### Band gap target across crystals that contain cadmium

Which of 14 crystals that contain cadmium has a band gap of 1.758 eV, within 0.100 eV? Candidates are calculated one by one with HSE06 in PySCF 2.15.1. These calculations start from structures relaxed with PBE.

The table lists the known mean atomic mass of each candidate.

| candidate | mean atomic mass (u) |
|---|---|
| CdF2 (fluorite) | 50 |
| RbCdCl3 (cubic perovskite) | 61 |
| HgCdTe2 (P3m1) | 142 |
| ZnCdHgTe3 (P3m1) | 127 |
| Cd4Te2SeS (P3m1) | 102 |
| Cd2TeS (P3m1) | 96 |
| CdZnS2 (P-4m2) | 60 |
| CdHg2Te2Se (P3m1) | 141 |
| ZnCdHgSe3 (P3m1) | 103 |
| CdHgS2 (P3m1) | 94 |
| ZnCdHgS3 (P3m1) | 79 |
| CdS (zinc blende) | 72 |
| Cd4Te3Se (P-43m) | 114 |
| HgCdTe2 (Pmn2_1) | 142 |

Earlier results on crystals that contain cadmium show a trend: where mean atomic mass is higher, band gap is mostly smaller. Candidates are chosen with this in mind.

Starting with HgCdTe2 (P3m1), the band gap comes out as 0.303 eV. Result too low. Next candidate ZnCdHgSe3, mean atomic mass 103 u, lower than before. Result 0.478 eV. This lies below the target. A crystal with a lower mean atomic mass is tried next: RbCdCl3, at 61 u. The result is 2.722 eV. Straight-line estimate for mean atomic mass: 79 u. Of the remaining crystals, ZnCdHgS3 (79 u) comes closest. Result 1.155 eV. Linear estimate: mean atomic mass near 72 u. CdS, at 72 u, is nearest among those left and gives 1.730 eV. Match found after five runs: this is the crystal that was sought.